Setting the mean nearest-neighbour distance of AlGa2InSe6 (R3) by adjusting the biaxial strain in the (0001) plane

At what biaxial strain in the (0001) plane does AlGa2InSe6 (R3) reach a mean nearest-neighbour distance of 2.575 Å, to within 0.002 Å? Calculations with PET-MAD-S 1.6 in UPET 0.3.1 answer this. The set of possible runs is fixed: 0, +0.8, +1.6 and +2.4 %.

We start at 0 %, which gives 2.552 Å. The current value is too low. It is known that stretching a crystal usually moves its atoms apart, so +1.6 % is the sensible next step. The run at +1.6 % gives 2.571 Å. Since the last step fell short of the target while moving the right way, we continue to +2.4 %. The result is 2.581 Å. Since +1.6 % and +2.4 % are next to each other among the settings and the target of 2.575 Å lies between their results, there is nothing further to try. Neither is within the tolerance. The nearer result is 2.571 Å, for +1.6 %, and a straight line between the two reaches the target at about +1.92 %.